To find a crystal with a maximum zone-centre phonon frequency without LO shift of 554 cm⁻¹ (within 20 cm⁻¹) among 11 crystals of three elements, I ran CHGNet 0.3.0 calculations in the chgnet package, one candidate after another.

Earlier calculations already give us the mean nearest-neighbour distance for every candidate, listed here:

```json
[
  {"candidate": "Mn3SO6", "structure": "R-3", "mean nearest-neighbour distance (Å)": 1.8568},
  {"candidate": "BaSb2O6", "structure": "P-31m", "mean nearest-neighbour distance (Å)": 2.1035},
  {"candidate": "Ga3As2N", "structure": "I-4m2", "mean nearest-neighbour distance (Å)": 2.2712},
  {"candidate": "MoTe3O12", "structure": "Pmm2", "mean nearest-neighbour distance (Å)": 1.9031},
  {"candidate": "SrCaO4", "structure": "I422", "mean nearest-neighbour distance (Å)": 1.8475},
  {"candidate": "Zr3WO8", "structure": "P1", "mean nearest-neighbour distance (Å)": 2.1054},
  {"candidate": "VWO5", "structure": "Pmn2_1", "mean nearest-neighbour distance (Å)": 1.8379},
  {"candidate": "HfGeO4", "structure": "Pmn2_1", "mean nearest-neighbour distance (Å)": 1.9674},
  {"candidate": "ScInAg2", "structure": "Heusler", "mean nearest-neighbour distance (Å)": 2.9466},
  {"candidate": "Mn2AlO4", "structure": "I4_1/amd", "mean nearest-neighbour distance (Å)": 1.8910},
  {"candidate": "Ti2MnFe", "structure": "P4/mmm", "mean nearest-neighbour distance (Å)": 2.5638}
]
```

Within crystals of three elements, earlier results point to a lower maximum zone-centre phonon frequency without LO shift for those with a larger mean nearest-neighbour distance in most cases, so I used that as a guide. For SrCaO4, the first candidate, the maximum zone-centre phonon frequency without LO shift came out as 810 cm⁻¹. Since the result is above the target, I picked Ga3As2N, whose mean nearest-neighbour distance is larger, at 2.2712 Å. It came out at 288 cm⁻¹. Drawing a straight line through the two latest results gives about 2.0553 Å for the mean nearest-neighbour distance. BaSb2O6, at 2.1035 Å, is the nearest of the remaining crystals, and its result was 552 cm⁻¹. So this is the crystal in question, and the search ended after three runs.